Question: at which strain along [001] under uniaxial stress does the minimum direct gap of Si4Ge5Sn (I-4) reach 0.951 eV, within 0.006 eV? Calculations with GFN1-xTB in tblite 0.8.0 are used to answer it. Runs are possible only at the following settings: -1, -0.5, 0, +0.5 and +1 %.

The search starts at 0 %, which gives 0.915 eV.

The value is too low. With a single run the direction is unknown, so a second run follows at -1 %, giving 0.955 eV.

This meets the target of 0.951 eV within the tolerance, and the search is complete after two runs.